Screening crystals of space group P4/mmm that contain oxygen for density

Which of 16 crystals of space group P4/mmm that contain oxygen has a density of 5.227 g/cm³, within 0.100 g/cm³? Candidates are calculated one after another with r2SCAN in VASP. Below, the candidates appear with their mean atomic mass, which is known in advance.

```
candidate,mean atomic mass (u)
Ba2Zr3SnO9,54
RbLaTa2O7,63
ZrHfPb2O6,78
Cd2SO,68
BaSr2Hf3O9,66
MoTe3O12,42
Ba2ZrHfO6,64
Sr2TiPbO6,53
InSb2BrO4,63
KLaRu2O6,48
BaHfTi2O6,51
K2ZrWO6,45
BaSr2Sn3O9,54
SrCdO2,58
BaCaTi2O6,37
La2ScAlO6,45
```

Within crystals of space group P4/mmm that contain oxygen, earlier results link a higher mean atomic mass to a higher density in most cases, which guides the choice of candidates. A first calculation, for K2ZrWO6, yields 5.600 g/cm³. With the result too high, MoTe3O12 is chosen for its lower mean atomic mass of 42 u. It returns 5.241 g/cm³. With this result, the crystal sought has been found, and the search stops after two runs.